Target: a lattice parameter a of 5.4078 Å ± 0.0040 Å for MgCdSn2O6 (R3), by adjusting the pressure. Calculations: SevenNet-l3i5, SevenNet. Runs are only possible at the settings 0, 2.5, 5 and 10 GPa.

Starting at 0 GPa, the result is 5.4560 Å.

So far the result is too high. It is known that pressure usually shortens the lattice parameters, so 5 GPa is the next setting to try. It gives 5.4101 Å. With this result inside the tolerance, the search is complete.